Determination of the pressure required for a target density in BaCaCu2O4 (Amm2)

For BaCaCu2O4 (Amm2), the pressure required to bring the density to 5.53 g/cm³, within 0.02 g/cm³, was established by a series of PET-OMAD-S calculations with UPET. No runs are possible at settings other than 0, 2, 4 and 8 GPa.

At 8 GPa, a value of 5.74 g/cm³ was obtained.

The value obtained so far was too high. Since pressure raises the density, the search moved to 2 GPa, which gave 5.42 g/cm³.

From a straight line through the two most recent points, the target is expected at about 4.1 GPa. The run at 4 GPa, the nearest available setting, yielded 5.53 g/cm³.

This result agrees with the target within the tolerance, so that no further runs were required.